Using VASP 6.6.1 with rSCAN, we search for the biaxial strain in the (001) plane at which the band gap of BaSrZrTiO6 (Pmm2) equals 2.61 eV, allowing 0.01 eV. We used structures previously relaxed at the r2SCAN level. Runs can be performed at 0, +1.5, +3 and +4.5 %, but not at any intermediate setting.

The first calculation, at 0 %, yields 2.76 eV. Starting from an extreme setting, the first result came out too high. This leaves the settings on one side only, and the next run, with +3 %, yields 2.61 eV. This matches the target of 2.61 eV within the tolerance, so the search ends.